The question is at which biaxial strain in the (0001) plane the in-plane stress of AuSn (NiAs type) reaches -2.93 GPa, within 0.30 GPa. Calculations with HSE06 in VASP answer it. Calculations are available only at -2, -1, +1 and +2 %, so the answer must be chosen from these settings.

The search begins at +2 % with a value of 2.98 GPa. It is known that more stretching needs more tensile stress. The present value is too high, so the search moves to +1 % and obtains 1.56 GPa. From a linear estimate based on the last two runs, the target should lie near -2.2 %. The run at -2 %, the nearest available setting, gives -3.03 GPa. With -3.03 GPa at -2 %, the target of -2.93 GPa is met after three runs.